## Finding the biaxial strain in the (0001) plane that gives W4TeSe7 (P3m1) its target volume per atom

This part of the work searches over biaxial strain in the (0001) plane for W4TeSe7 (P3m1) until its volume per atom matches 18.9 Å³ to within 0.1 Å³, using PBE+D3(BJ) calculations in VASP. For now, the set of settings we can run is limited to -4.5, -3, -1.5 and 0 %.

First up is the run at 0 %, which gives 20.4 Å³. So far the result is too high. Since stretching a crystal usually gives it more volume, we moved to -3 % next, and that gave 19.4 Å³.

Following a straight line through the last two runs, the target should be near -4.5 %. At -4.5 %, the nearest setting available, we get 18.9 Å³. We are now within the tolerance of the target, so no further runs are needed. In total the search took three runs.